### Matching a target maximum zone-centre phonon frequency without LO shift among crystals of space group Cmm2

The aim is to find, among 16 crystals of space group Cmm2, one with a maximum zone-centre phonon frequency without LO shift of 199.78 cm⁻¹, to within 20.00 cm⁻¹. Candidates are calculated one after another with PET-MAD-S 1.6, using UPET. From previous calculations, the mean nearest-neighbour distances of the candidates are:

| candidate | mean nearest-neighbour distance (Å) |
|---|---|
| NbWMo2 | 2.73 |
| NaYCu5Ir5 | 2.54 |
| WGe2SnO8 | 1.94 |
| Mg5Cd3S8 | 2.47 |
| Sc3In5N8 | 2.13 |
| Ta2MoO8 | 1.86 |
| TaCu3As2I2 | 2.46 |
| TiGe2SnO8 | 1.91 |
| NaYAu5Ir5 | 2.69 |
| ZrHfTi2O8 | 1.97 |
| Zn3Cd3C2S2 | 2.24 |
| AlGa3Sb2N2 | 2.13 |
| Nb2WMo | 2.74 |
| Ta2Si2Ge3C | 2.24 |
| Si3Ge2PbC2 | 2.11 |
| Zr3Ge2PbC2 | 2.27 |

Earlier results for crystals of space group Cmm2 show that those with a larger mean nearest-neighbour distance mostly have a lower maximum zone-centre phonon frequency without LO shift. This guides the choice of the next candidate.

1. Candidate 1 is Si3Ge2PbC2. The calculation gives 747.66 cm⁻¹.
2. That is above the target, so the next candidate has a larger mean nearest-neighbour distance: NbWMo2, at 2.73 Å. It gives 219.17 cm⁻¹.

The result is within the tolerance. This is the crystal we were searching for.